We want a crystal with a minimum direct gap of 3.85 eV, within 0.08 eV, from a list of 10 crystals that contain niobium. Method: HSE06@PBE, program: GPAW, one candidate per run. Before these calculations, all structures had been relaxed with PBEsol. Known mean atomic mass values for the candidates:

| candidate | mean atomic mass (u) |
|---|---|
| KNbWO6 (Imma) | 45.8 |
| NbBiO4 (Cmmm) | 61.0 |
| K2TaNbO6 (R3m) | 44.8 |
| NbGaO4 (I-4m2) | 37.8 |
| NbAlO4 (P-4m2) | 30.6 |
| NbSbO4 (P2_1/c) | 46.4 |
| Nb2O5 (Pbam) | 38.0 |
| Li2NbAsO6 (R3) | 27.8 |
| NbInTe2O2 (P2_1) | 82.5 |
| Nb2PbO6 (P-31m) | 54.3 |

Among crystals that contain niobium, a higher mean atomic mass mostly goes with a smaller minimum direct gap in earlier results. We use that to guide the choice. We started with NbBiO4. Its minimum direct gap comes out at 2.72 eV. That falls short. Trying a lower mean atomic mass with K2TaNbO6 (44.8 u) gives 3.85 eV. That settles it: this is the crystal we were looking for.